This entry records the search for a crystal, among 11 crystals of space group C222, with a formation energy of -0.5798 eV/atom, within 0.1000 eV/atom. The formation energy is calculated with SevenNet-l3i5 in SevenNet, one candidate at a time. The volume per atom of each candidate is known from earlier calculations and is listed below.

| candidate | volume per atom (Å³) |
|---|---|
| ZrV3Si8 | 13.75 |
| NiPdSn8 | 23.97 |
| HfSi3O8 | 10.07 |
| ZrHfSi2O8 | 11.69 |
| NbSi4Ge6Sn | 23.58 |
| Al4Ni2Mo3 | 14.31 |
| HfSi2O6 | 17.22 |
| In8CdAu | 26.65 |
| Sr2NiCu3As4 | 19.11 |
| In8CdPt | 26.01 |
| ZrTi3S8 | 20.52 |

Earlier results for crystals of space group C222 show that those with a larger volume per atom mostly have a higher formation energy. This trend guides the choice of the next candidate.

The first candidate is In8CdAu, whose formation energy comes out as -0.0651 eV/atom. That is too high, so the next candidate has a smaller volume per atom: NbSi4Ge6Sn, at 23.58 Å³. It gives 0.2166 eV/atom. With NbSi4Ge6Sn, the value departs from the target rather than approaching it, so the volume per atom cannot be the sole guide. The search is continued. With the value too high, Sr2NiCu3As4 is chosen next for its smaller volume per atom of 19.11 Å³. The calculation returns -0.5536 eV/atom. This is close enough to the target of -0.5798 eV/atom, and the search concludes with this crystal after three runs.